Our goal was a strain normal to the plane of 0.917 %, within 0.200 %, for InFe3O6 (R3). The question was which biaxial strain in the (0001) plane gave this, and we found out by calculation with PBEsol in GPAW. We restricted ourselves to -2, -1, +1 and +2 %, because no calculations could be carried out at any other setting.

We began with a run at +1 %, which gave -1.043 %. We were too low at this stage. Since a crystal that is stretched in a plane usually gets thinner across it, we moved to -1 %, on the side that should correct this. That run gave 1.027 %.

This was within the tolerance, so the search stopped here. By interpolating between the runs, we found that the value would be exactly 0.917 % at about -0.89 %.